We want the transverse strain of HfVMn (Imma) to come to 0.843 %, give or take 0.080 %, by changing the strain along [001] under uniaxial stress. Each run is a calculation with PET-OMat-S in UPET. Only the following settings are available for runs: -2, -1, +1 and +2 %.

At +1 %, the starting point, the result is -0.389 %. Here a crystal that is stretched in one direction usually shrinks across it. With the value so far too low, that places the next run at -1 %, and the result there is 0.423 %. A straight line through the last two runs reaches the target at about -2.0 %. The nearest available setting is -2 %, which gives 0.843 %. We have reached the target of 0.843 % within the tolerance, which ends the search.